# ZrHf2NbO8 (Pmm2): finding the biaxial strain in the (001) plane that gives a chosen volume per atom

Using SevenNet-l3i5 in SevenNet 0.13.0, I searched for the biaxial strain in the (001) plane that brings the volume per atom of ZrHf2NbO8 (Pmm2) to 11.157 Å³, within 0.030 Å³. The available settings are -1.5, -0.75, 0, +0.75 and +1.5 %. No runs are possible between or beyond these values.

My first run was at 0 %. It gave 11.421 Å³. At this point the result was too high. It is known that stretching a crystal usually gives it more volume, and that told me which side to search on. The next setting was −1.5 %, with a result of 11.172 Å³. Since this lies within the tolerance, no further runs were needed. The search took two runs in total.